Among 11 crystals of space group I-42m, which one has an effective hole mass of 1.199 mₑ, to within 0.020 mₑ? Each candidate is calculated in turn with PBE, using CP2K. The crystal structures had been relaxed with r2SCAN before these calculations were carried out.

For each candidate the band gap is known from earlier work, and the values are shown below.

```json
[
  {"candidate": "ZrHf2SnO8", "band gap (eV)": 3.93},
  {"candidate": "LuScAl2O6", "band gap (eV)": 3.01},
  {"candidate": "SrZrAl2O6", "band gap (eV)": 2.87},
  {"candidate": "LuScIn2O6", "band gap (eV)": 1.74},
  {"candidate": "K3VO4", "band gap (eV)": 3.77},
  {"candidate": "NaLaZr2O6", "band gap (eV)": 3.67},
  {"candidate": "NaLaHf2O6", "band gap (eV)": 4.08},
  {"candidate": "Hf3TiO8", "band gap (eV)": 3.40},
  {"candidate": "BaZr2PbO6", "band gap (eV)": 3.32},
  {"candidate": "LaLuAl2O6", "band gap (eV)": 3.78},
  {"candidate": "SrTiAl2O6", "band gap (eV)": 1.40}
]
```

To guide the choice, we rely on earlier results for crystals of space group I-42m: where the band gap is larger, the effective hole mass is mostly larger as well.

The first candidate is Hf3TiO8, whose effective hole mass comes out at 1.604 mₑ.

The value lies above the target, and the next choice is therefore LuScAl2O6, with a smaller band gap of 3.01 eV. Its result is 1.142 mₑ.

The result is below the target, so we move to a crystal with a larger band gap. We choose BaZr2PbO6 (3.32 eV), which gives 1.175 mₑ.

Over three runs, no crystal matched. Taking the results and the search rule together, the band gap of the crystal sought ought to lie between 3.32 eV and 3.40 eV. No candidate left untried has a value in that range, so the search ends here. The best result was 1.175 mₑ, for BaZr2PbO6.